The aim is to find which of 8 films with (11-20) faces that contain nitrogen has an electron affinity of 4.58 eV, within 0.05 eV. The electron affinity is calculated with PBE+D3(BJ) in CP2K, one candidate at a time. The underlying structures come from a prior relaxation with PBEsol. From earlier calculations, the candidates have the following band gaps.

| candidate | crystal structure | film | band gap (eV) |
|---|---|---|---|
| AlBN2(11-20) | P3m1 | 4.3 Å | 1.8 |
| MgGeN2(11-20) | P3m1 | 9.6 Å | 0.8 |
| GaAlN2(11-20) | P3m1 | 6.3 Å | 2.3 |
| In2PN(11-20) | P3m1 | 3.8 Å | 1.6 |
| In2AsN(11-20) | P3m1 | 5.8 Å | 0.4 |
| Al2PN(11-20) | R3m | 3.4 Å | 2.7 |
| GaIn2N3(11-20) | P3m1 | 3.4 Å | 1.4 |
| Al3P2N(11-20) | P3m1 | 5.4 Å | 0.7 |

Earlier results for films with (11-20) faces that contain nitrogen show that those with a larger band gap mostly have a smaller electron affinity, which guides the choice.

The search begins with GaAlN2(11-20), at 3.56 eV.

To raise the result, MgGeN2(11-20) is chosen for its smaller band gap of 0.8 eV. It gives 4.06 eV.

The value is below the target. A candidate with a smaller band gap, In2AsN(11-20) at 0.4 eV, gives 4.56 eV.

This lies within tolerance, so this crystal is the one sought.